Finding the strain along [0001] under uniaxial stress that gives NbN (WC type) a chosen volume per atom

This record follows a search for the strain along [0001] under uniaxial stress that brings the volume per atom of NbN (WC type) to 11.02 Å³, within 0.01 Å³. All runs used PBE in CP2K. Keep in mind that runs exist for -1, -0.5, 0, +0.5 and +1 % only.

At +0.5 %, the first run gives 10.98 Å³.

At this point the result is too low. It is known that stretching a crystal usually gives it more volume. The search therefore continues with +1 %, and the value becomes 11.02 Å³. That is close enough to the target of 11.02 Å³, and the search ends after two runs.